For ScBO3 (R-3c), the volume per atom depends on the share of O replaced by S. The aim is a volume per atom of 10.389 Å³, within 0.400 Å³. We calculate it with MACE-MPA-0 in MACE. The choice of setting is limited. A run can be made at 0, 33.3, 66.7, 83.3 and 100 % only.

A first calculation at 100 % yields 19.271 Å³. The value from the first run is too high. That run used the outermost setting, so nothing lies further in that direction. We therefore turn to 66.7 %, and obtain 15.021 Å³.

A straight line through the last two runs reaches the target at about 30 %. The nearest available setting is 33.3 %. It gives 12.672 Å³. A linear estimate from the last two results points to about 1 %. We take the closest setting, 0 %, and obtain 10.315 Å³. The target of 10.389 Å³ is thus met. The search required four runs.